The effective electron mass of crystals that contain barium: a search for a wanted value

Using GPAW with PBE, we calculate the effective electron mass of 14 crystals that contain barium one at a time, until one reaches 0.480 mₑ within 0.020 mₑ. The crystal structures were not relaxed with the same method. That step had already been done with PBEsol. Earlier calculations provide the band gap of every candidate, which we collect here.

```
candidate	band gap (eV)
BaHf2PbO6 (Pmm2)	3.57
BaSrCdO3 (Imm2)	0.77
BaSrHf2O6 (P4/mmm)	3.71
Ba3CdSn4O12 (Pmm2)	1.13
BaSrCd2As4O14 (P1)	2.66
BaSrZr2O6 (P4/mmm)	3.29
Ba2ZrSnO6 (P4/mmm)	2.36
Ba2TiPbO6 (Fm-3m)	1.60
BaLiGaP2 (I-4m2)	0.45
BaSrHfTiO6 (F-43m)	2.55
BaSr3Mg2P3Cl3 (Cm)	0.56
BaSb2O6 (P-31m)	3.11
Ba3MgSn4O12 (Pmm2)	1.32
BaHf2PbO6 (Amm2)	3.72
```

Among crystals that contain barium, a larger band gap has mostly gone together with a larger effective electron mass in earlier results. This helps us decide which candidate to try next.

1. For BaSb2O6, the first crystal we calculate, the effective electron mass is 0.433 mₑ.
2. That lies below the target, so we look for a larger band gap. The choice is BaSrZr2O6, whose band gap is 3.29 eV, and the result is 0.495 mₑ.

With this, the target of 0.480 mₑ is met, and the search among the crystals ends.